**Adjusting pressure to reach a set mean nearest-neighbour distance for RuO2 (rutile)**

The pressure is sought at which RuO2 (rutile) has a mean nearest-neighbour distance of 1.9518 Å (tolerance 0.0008 Å). Runs are done with optB88-vdW in CP2K 2026.2. The available settings are limited to 0, 1.5, 3 and 6 GPa, and no runs are possible in between.

Run 1 at 0 GPa: 1.9567 Å.

Status: the value is too high. It is known that pressure usually brings the atoms closer together. Setting 1.5 GPa lies on the side this indicates, and its result is 1.9523 Å.

The search ends at 1.5 GPa, where the value is 1.9523 Å. Two runs were needed.